This section determines, by PET-OMAD-S calculations in UPET 0.3.1, the share of Cl replaced by I that brings the volume per atom of KCl (rock salt) to 37.848 Å³ with a tolerance of 0.600 Å³. It should be borne in mind that the workflow permits runs at 0, 25, 50, 75 and 100 % alone.

Starting at 75 % yields 40.310 Å³. Too high so far. A second run, needed to establish the direction, is made at 100 % and returns 42.986 Å³. Fitting a straight line to the last two results puts the target at roughly 52 %. The closest setting that can be used is 50 %, and it gives 37.440 Å³. This is within tolerance of the target, so the search ends here.